A search of crystals of space group R32 by minimum direct gap

Among 11 crystals of space group R32, one with a minimum direct gap of 3.48 eV is wanted. Results within 0.10 eV count as a match. The minimum direct gap comes from r2SCAN+rVV10 calculations in VASP, done for one candidate after another. The crystal structures had been relaxed with PBE before these calculations. The mean atomic mass does not need to be calculated. The table lists it for every candidate.

```
candidate  mean atomic mass (u)
CO2                       14.67
CaHfAl2O6                 36.85
GeO2                      34.88
CeIn2PbO6                 67.30
BaHfAl2O6                 46.58
BaSc2TiO6                 37.11
SnO2                      50.24
BaSc2HfO6                 50.17
SrHfAl2O6                 41.61
MgHfAl2O6                 35.28
CeAl2PbO6                 49.73
```

We use a trend to guide the search. For crystals of space group R32, earlier results link a higher mean atomic mass to a smaller minimum direct gap in most cases. I started with MgHfAl2O6. The calculation gives 4.26 eV. The value lies above the target. A crystal with a higher mean atomic mass is therefore next. This is SrHfAl2O6, at 41.61 u. The result is 4.16 eV. This is too high. The next choice is BaHfAl2O6, which has a higher mean atomic mass of 46.58 u. Its result is 3.64 eV. Following a linear estimate, the target should lie at a mean atomic mass of about 48.11 u. No remaining crystal is closer to this than CeAl2PbO6, at 49.73 u. Its result is 0.48 eV. After four runs, no matching crystal was found. The search rule and the earlier results set the expected mean atomic mass between 46.58 u and 49.73 u. However, no untried candidate has a mean atomic mass in this interval. The nearest result belongs to BaHfAl2O6, with a value of 3.64 eV.